I sought the share of Ge replaced by Si at which the volume per atom of Ge3SnO8 (C2/m) comes to 9.5 Å³ with a tolerance of 0.1 Å³, running PBE calculations in VASP at several settings. Calculations are available only at the following settings: 0, 33.3, 66.7 and 100 %.

The first run, at 33.3 %, gives 10.0 Å³. Being above the target, this result calls for a second run to establish the direction. At 0 % I obtain 10.4 Å³. From the last two runs, a linear estimate puts the target at roughly 75 %. At 66.7 %, the nearest available setting, the result is 9.5 Å³. The search ends at 66.7 % with 9.5 Å³, within tolerance of the target, after three runs.